Matching a wanted band gap among crystals with the half-Heusler structure that contain germanium

The task is to find, among 8 crystals with the half-Heusler structure that contain germanium, a crystal whose band gap is 0.759 eV to within 0.030 eV. Each candidate is calculated in turn with r2SCAN, using VASP.

Earlier calculations already give the formation energy for each candidate, as listed in the following table.

| candidate | formation energy (eV/atom) |
|---|---|
| TiPtGe | -0.98 |
| ScAuGe | -0.79 |
| HfPdGe | -0.80 |
| ZnInGe | 0.20 |
| BaSrGe | -0.61 |
| AlAgGe | 0.15 |
| ZrPdGe | -0.86 |
| TiPdGe | -0.68 |

Since earlier results for crystals with the half-Heusler structure that contain germanium show that those with a higher formation energy mostly have a smaller band gap, we let the formation energy guide our choice. As a first candidate we take AlAgGe, which gives 0.000 eV. Since we are below the target, the next candidate should have a lower formation energy. We choose HfPdGe, whose formation energy is -0.80 eV/atom, and get 0.679 eV. A straight line through the last two results puts the target at a formation energy of about -0.91 eV/atom. Nearest remaining: ZrPdGe (-0.86 eV/atom), which gives 0.749 eV. With this result the search is over, because this crystal is the one being sought.